**Which of the crystals of four elements has the wanted volume per atom**

The task is to find, among 10 crystals of four elements, a crystal with a volume per atom of 11.841 Å³, to within 0.700 Å³. Each candidate is calculated separately with PBEsol in the unnamed plane-wave code. For guidance we use the mean atomic mass, which is known for all candidates:

<table>
<tr><th>candidate</th><th>mean atomic mass (u)</th></tr>
<tr><td>Al4CoNi2Cu (Pmmm)</td><td>43.5</td></tr>
<tr><td>V4Fe4BiSb3 (P-43m)</td><td>83.5</td></tr>
<tr><td>HfSi4PbN8 (Pm)</td><td>43.6</td></tr>
<tr><td>HfSi3CN3 (P4mm)</td><td>39.6</td></tr>
<tr><td>Ga6Sb2As3P (Cm)</td><td>76.5</td></tr>
<tr><td>GaInSbAs (P3m1)</td><td>95.3</td></tr>
<tr><td>SrCaAsI (Pmm2)</td><td>82.4</td></tr>
<tr><td>Mg4Hg2Te3Se3 (P3m1)</td><td>93.2</td></tr>
<tr><td>ZnPbSeS (R3m)</td><td>95.9</td></tr>
<tr><td>GaIn2SbAs2 (P3m1)</td><td>95.2</td></tr>
</table>

Within crystals of four elements, earlier results show that the volume per atom is mostly larger when the mean atomic mass is higher. Candidates are chosen with this in mind.

The first candidate is V4Fe4BiSb3. Its volume per atom comes out as 15.880 Å³. Since the value is above the target, the next choice is Ga6Sb2As3P, whose mean atomic mass is lower at 76.5 u. The result is 20.216 Å³. Ga6Sb2As3P does not follow the rule of thumb: its result lies further from the target. Other factors besides the mean atomic mass matter, so we continue. We need a lower value and therefore a lower mean atomic mass. The next candidate, HfSi4PbN8 (43.6 u), yields 12.280 Å³. This crystal meets the target of 11.841 Å³, and the search stops here.